For Si (diamond), the ionisation energy should reach 5.17 eV, give or take 0.04 eV. The setting varied is the thickness of a hydrogen-capped film with (001) faces, and each run uses LDA in VASP. The structures used here come from an earlier relaxation with PBEsol. Runs are available only at the following settings: 4.1, 9.5, 14.9 and 20.4 Å.

Starting at 4.1 Å, the calculation gives 5.70 eV. Since the first value, taken at one end of the available settings, was too high, the remaining candidates all lie on a single side. Next comes 14.9 Å, and it gives 5.01 eV. The results at 4.1 Å and 14.9 Å bracket the target. A run at 9.5 Å, in between, gives 5.19 eV. The result lies within the tolerance, and the search is finished.